## Selection from crystals with the rock-salt structure by lattice parameter a

It was to be found which of 11 crystals with the rock-salt structure reaches a lattice parameter a of 5.61 Å, within 0.07 Å. For this, the candidates were calculated one at a time with PET-MAD-S 1.6, using UPET. The following table lists the mean atomic mass of each candidate, as already known:

| candidate | mean atomic mass (u) |
|---|---|
| BP | 20.9 |
| KI | 83.0 |
| WC | 97.9 |
| AlN | 20.5 |
| AlAs | 51.0 |
| LaSe | 108.9 |
| YSe | 83.9 |
| ZrC | 51.6 |
| CdO | 64.2 |
| InSi | 71.5 |
| AlP | 29.0 |

In the search, use was made of earlier results for crystals with the rock-salt structure, which show that a larger lattice parameter a is mostly found together with a higher mean atomic mass. The first calculation was done for ZrC and gave a lattice parameter a of 4.72 Å. Too low a result was obtained, and the next candidate, YSe, was picked for its higher mean atomic mass of 83.9 u. Its result is 5.76 Å. A straight line through the last two results puts the target at a mean atomic mass of about 79.2 u. Of the candidates left, KI comes nearest (83.0 u), and it gave 7.08 Å. The result for KI moved away from the target, against the rule of thumb, so the mean atomic mass is not all that counts. The search was continued. To bring the result down, CdO was taken next, as its mean atomic mass of 64.2 u is lower. It gave 4.70 Å. The last two results, joined by a straight line, reach the target at a mean atomic mass of about 71.4 u. The candidate nearest to this, InSi (71.5 u), gave 5.60 Å. The target of 5.61 Å is met within the tolerance, so this crystal is the one that was sought.